Suppose we want a crystal with a work function of 4.01 eV, give or take 0.08 eV, among 13 films that contain magnesium. We calculate the work function of the candidates one by one with PBEsol, using GPAW.

Earlier calculations already give the mean nearest-neighbour distance of each candidate, as listed in the following table.

```
candidate,crystal structure,film,mean nearest-neighbour distance (Å)
MgMnGe(100),–,"8 Å, Mg at the surface",2.5272
Mg3Ni2O5(110),–,"7 Å, Ni at the surface",2.0202
MgAlTlCu(001),–,"7 Å, Tl at the surface",2.6383
MgNi(110),CsCl type,8.5 Å,2.5577
Sr2Mg(10-10),–,"11 Å, Mg at the surface",3.6734
MgIn2Pb3(010),–,"10 Å, Mg at the surface",3.1237
BaMgGe(100),P4/nmm,6.9 Å,2.9385
LiMgGa4Ir2(110),–,"8 Å, Mg at the surface",2.5828
MgPb(100),C2/m,16.4 Å,3.1244
MgAl2Cu(001),Cmcm,7.1 Å,2.5039
Mg2Cu3Si(10-10),P6_3/mmc,4.3 Å,2.5248
Mg2BeHgS4(110),–,"11 Å, Be at the surface",2.4269
MgZn2(001),C2/c,12.1 Å,2.7201
```

To choose among the candidates, we relied on a trend seen in earlier results for films that contain magnesium: a larger mean nearest-neighbour distance mostly goes with a smaller work function. The first candidate is MgPb(100), and its work function comes out as 3.76 eV. That lies below the target, so we move to BaMgGe(100), which has a smaller mean nearest-neighbour distance of 2.9385 Å. The calculation gives 3.18 eV. Against the rule of thumb, BaMgGe(100) takes us further from the target. The mean nearest-neighbour distance is clearly not the whole story, but the search goes on. We need to bring the value up, so the next crystal should have a smaller mean nearest-neighbour distance. We pick MgAl2Cu(001) (2.5039 Å) and get 4.03 eV. This crystal fulfils the target of 4.01 eV. It is the one we were looking for, found after three runs.